**Selection among crystals of three elements by volume per atom**

From a set of 11 crystals of three elements, a crystal with a volume per atom of 14.98 Å³ is sought, with a tolerance of 0.60 Å³. The volume per atom is computed for one candidate at a time using PET-OMat-S in UPET 0.3.1. The known values of mean atomic mass for the candidates are given below.

| candidate | mean atomic mass (u) |
|---|---|
| TiV3W8 (P-4m2) | 139.3 |
| Si3GeC4 (P3m1) | 25.6 |
| In5Ni6Cu (Pmm2) | 82.5 |
| MgCdSe2 (P6_3mc) | 73.7 |
| Zn3Ag3Sn2 (Pmm2) | 94.6 |
| Hf3As2S3 (P-62m) | 97.7 |
| InAgO2 (R-3m) | 63.7 |
| NbCoO4 (Cmmm) | 36.0 |
| InAlSb2 (Cm) | 96.3 |
| CrInO3 (R3c) | 43.0 |
| ZnAl4Ni (I422) | 38.7 |

Earlier results for crystals of three elements show that those with a higher mean atomic mass mostly have a larger volume per atom. This relation is used to guide the choice of candidates. The first calculation is carried out for InAlSb2 and yields a volume per atom of 26.12 Å³. Being above the target, this result points to a crystal with a lower mean atomic mass. NbCoO4, whose mean atomic mass is 36.0 u, gives 10.66 Å³. A straight line through the last two results places the target at a mean atomic mass of about 52.8 u. Of the remaining candidates, CrInO3 comes closest, at 43.0 u, and gives 11.55 Å³. The straight line through the two latest results reaches the target at a mean atomic mass near 70.0 u. MgCdSe2, whose mean atomic mass of 73.7 u is the closest among those left, gives 28.41 Å³. The value lies above the target. The search therefore moves to InAgO2, whose mean atomic mass of 63.7 u is lower, and obtains 15.38 Å³. The value agrees with the target of 14.98 Å³ within the tolerance, so this crystal is the one being looked for.